The biaxial strain in the plane normal to [001] is to be found at which CdSiP2 (chalcopyrite) has a pressure of 0.3 GPa, within 0.1 GPa. Calculations are done with PBE in the unnamed plane-wave code. Only the settings -1.65, -0.99, -0.49 and +1.2 % can be used for runs.

The first run is made at +1.2 %. Result: -0.8 GPa.

The value so far is too low. Since stretching a crystal lowers the pressure in it, -0.49 % was run next. It gave 0.3 GPa. This is close enough to the target. The search was completed in two runs.